Here I looked for the strain along [001] under uniaxial stress that gives GaAl3N4 (P-4m2) a band gap of 4.41 eV, allowing a deviation of 0.01 eV. All runs used HSE06@PBE in GPAW. Before these calculations, the structures were relaxed with PBEsol, which is a different method from the one used for the values here. Keep in mind that we can only run the calculations at 0, +1, +2 and +3 %, so the answer has to be one of those settings.

At 0 %, the starting point, the result is 4.55 eV. Starting at an extreme setting has a useful consequence here: the value was too high, so every remaining candidate lies on the same side. The next run used +1 % and returned 4.50 eV. From the last two runs, a linear estimate gives about +2.8 %. Taking the nearest available setting, +3 %, the result is 4.41 eV. Since this is within the tolerance, the search is finished, with three runs in total.